The question is which of 14 crystals that contain scandium has an elastic constant C12 of 115.4 GPa, within 4.0 GPa. The elastic constant C12 is calculated with MACE-MPA-0 in MACE, one candidate at a time.

The formation energy for each candidate, from earlier calculations:

| candidate | formation energy (eV/atom) |
|---|---|
| ScGaO3 (R32) | -2.79 |
| Y2ScAlO6 (R-3) | -3.51 |
| YSc2AlN4 (R-3m) | -1.60 |
| LaSc2S4Br (P4/mmm) | -1.90 |
| Sc2GaInSe6 (P-6m2) | -0.94 |
| YSc2Al2Sb5 (R3m) | -0.50 |
| Sc4GaN5 (R-3m) | -1.58 |
| Sc2SnPbO6 (R-3) | -2.51 |
| Sc5Al2N7 (I-4m2) | -1.54 |
| ScAl2GaSe6 (R3) | -0.87 |
| YScAl2O6 (P4/mmm) | -3.17 |
| Sc2CoPb (P4/mmm) | -0.34 |
| YSc2AlO6 (R3) | -3.47 |
| Sc2Al3Pd3 (P-4m2) | -0.72 |

Among crystals that contain scandium, a higher formation energy has mostly gone with a lower elastic constant C12 in earlier results. That guided the choice here.

The first candidate is Sc2GaInSe6, with an elastic constant C12 of 61.8 GPa.

The result is below the target, so I took ScGaO3, with a lower formation energy of -2.79 eV/atom. It gives 140.8 GPa.

The last two results give a linear estimate of about -2.20 eV/atom for the formation energy. Among the remaining candidates, LaSc2S4Br is nearest at -1.90 eV/atom. It gives 59.6 GPa.

The linear estimate from the last two results is a formation energy of about -2.51 eV/atom. The closest remaining candidate is Sc2SnPbO6, at -2.51 eV/atom, giving 116.6 GPa.

That meets the target of 115.4 GPa, and the search stops after four runs.